**Electron affinity of Sr5TeSe4 (I4/m) as a function of thickness of a film with (100) faces**

The aim here is to find the thickness of a film with (100) faces at which Sr5TeSe4 (I4/m) has an electron affinity of 2.006 eV, give or take 0.020 eV. Each run uses HSE12s+SOC in the unnamed code. Before these calculations, the crystal structures were relaxed with HSE06. For this, the options are 5, 9.9, 14.9 and 19.9 Å, with nothing outside that list.

At 5 Å, the first result is 1.858 eV. Run one used an extreme setting, and its value was too low. That leaves settings on one side only, and 9.9 Å comes next, giving 2.013 eV. At 9.9 Å the result is 2.013 eV, which meets the target of 2.006 eV. That took two runs.